## Finding the pressure that gives AlGaIn2S6 (P-6m2) a target band gap

The goal is the pressure that brings the band gap of AlGaIn2S6 (P-6m2) to 0.22 eV, within 0.01 eV. We calculate with PBE in VASP. A run is possible at 0, 0.5, 1 and 1.5 GPa, and at no setting in between or beyond.

The first run, at 1 GPa, gives 0.26 eV. That is too high, and one run does not show which way to go, so a second run follows at 1.5 GPa. It gives 0.29 eV. A linear estimate from the last two runs puts the target near 0.33 GPa. We run at 0.5 GPa, the closest setting available, and obtain 0.22 eV. This value falls within the tolerance of the target, so the search ends here after three runs.